At which pressure does the minimum direct gap of BaF2 (fluorite) come to 9.38 eV, within 0.03 eV? The question is addressed by calculations with HSE06@PBE, carried out in GPAW. The calculations start from structures previously relaxed with PBEsol. Runs can be carried out at 0, 2, 4, 6 and 8 GPa, and at no other settings.

The search begins at 0 GPa, where the result is 9.08 eV. Because the opening run at the extreme end of the range already produced a value below the target, the search could move in one direction only. At 4 GPa the result was 9.37 eV. In total two runs were needed, as this result falls within the tolerance.